# Formation energy across crystals that contain hafnium: search for a target value

Among 12 crystals that contain hafnium, I searched for one whose formation energy is -2.845 eV/atom to within 0.100 eV/atom. Each candidate was calculated separately with r2SCAN in VASP. Earlier calculations provide the mean nearest-neighbour distance for all candidates. I list them here.

```
candidate	structure	mean nearest-neighbour distance (Å)
HfSnTe2S2	Imma	2.667
HfNbSiGe	P2_1/m	2.568
Li2HfTeO6	R3	1.944
Hf3C2	P4/mbm	2.356
Ca3ZrHfO7	I4mm	2.136
HfGe3	I4/mmm	2.713
ZrHfTi2S8	C2/m	2.462
Y4HfGe3O14	R-3m	1.988
Zr3HfN4	P-3m1	2.280
YSc3ZrHfO10	Cm	2.063
SrCaHfPbO6	F-43m	2.221
BaSrHfSnO6	P4_2/m	2.203
```

To choose among the candidates, I rely on earlier results for crystals that contain hafnium, which show that those with a larger mean nearest-neighbour distance mostly have a higher formation energy. Starting candidate: BaSrHfSnO6, result -3.134 eV/atom. Since the value falls short of the target, I took Zr3HfN4, whose mean nearest-neighbour distance is larger at 2.280 Å. The result was -1.953 eV/atom. Linear estimate: mean nearest-neighbour distance of about 2.222 Å. Nearest remaining candidate: SrCaHfPbO6, 2.221 Å. Result: -2.714 eV/atom. None of the candidates met the target of -2.845 eV/atom. From the search rule and the results of three runs, I expect the wanted crystal to have a mean nearest-neighbour distance between 2.203 Å and 2.221 Å. No untried candidate lies in that interval. My closest result is -2.714 eV/atom, for SrCaHfPbO6.